## Pressure and the lattice parameter c of Nb2Mo2CN3 (P3m1)

At which pressure does the lattice parameter c of Nb2Mo2CN3 (P3m1) reach 11.407 Å, within 0.002 Å? Calculations with PBEsol in Quantum ESPRESSO 7.5 answer this. The available settings are 0, 1.5, 3, 4.5 and 6 GPa. No others can be used.

The search begins at 0 GPa, with a result of 11.421 Å. The value so far is too high. It is known that pressure usually shortens the lattice parameters. The next run therefore used 3 GPa and gave 11.395 Å. The last two runs define a straight line. It meets the target near 1.6 GPa. The nearest setting we can use is 1.5 GPa, which gives 11.408 Å. This is within the tolerance, and the search ends.